### Search over strain along [0001] under uniaxial stress for the target volume per atom of BN (wurtzite)

The aim here is to find the strain along [0001] under uniaxial stress at which BN (wurtzite) has a volume per atom of 5.80 Å³, to within 0.01 Å³. The runs were done with PET-MAD-S 1.6+D3(BJ) in UPET. Calculations are available only at the following settings: -1, 0, +1 and +2 %.

At 0 %, the starting point, the result is 5.85 Å³.

The value so far is too high. Since stretching a crystal usually gives it more volume, the next setting to try is −1 %, which gives 5.79 Å³.

That is close enough to the target of 5.80 Å³, and the search ends.